# Screening crystals that contain oxygen for a target minimum direct gap

Which of 11 crystals that contain oxygen has a minimum direct gap of 1.9 eV, to within 0.1 eV? We calculate the minimum direct gap with PBE in CP2K, one candidate at a time. We start from values of formation energy that were already calculated for every candidate:

| candidate | structure | formation energy (eV/atom) |
|---|---|---|
| LaScO3 | cubic perovskite | −3.3141 |
| GeO2 | P4_12_12 | −1.4771 |
| Na2TaNbO6 | C2 | −2.5690 |
| LaYAl2O6 | Imm2 | −3.2482 |
| Sr2ZrSnO6 | Amm2 | −2.6581 |
| LuYAl2O6 | R32 | −3.2502 |
| ZnGa2O4 | R3m | −1.6494 |
| AlGaO3 | R3c | −2.3674 |
| Cd2SiGeO6 | R3 | −1.6530 |
| CaZr2PbO6 | Pmm2 | −2.8311 |
| YNbPb2O6 | Fm-3m | −2.2065 |

Among crystals that contain oxygen, a higher formation energy has mostly gone together with a smaller minimum direct gap in earlier results, and this guides our choice.

The first candidate is LaScO3, and its minimum direct gap comes out as 2.7 eV. The result is above the target. We therefore try CaZr2PbO6, with a higher formation energy of −2.8311 eV/atom, and obtain 3.3 eV. The value for CaZr2PbO6 lies further from the target, which the rule of thumb did not predict. So the formation energy is not all that matters, and we go on. Since we are above the target, we choose a crystal with a higher formation energy. YNbPb2O6, at −2.2065 eV/atom, gives 2.1 eV. Since we are above the target, we choose a crystal with a higher formation energy. Cd2SiGeO6, at −1.6530 eV/atom, gives 1.9 eV. The search is finished, since this crystal comes close enough to 1.9 eV. It took four runs.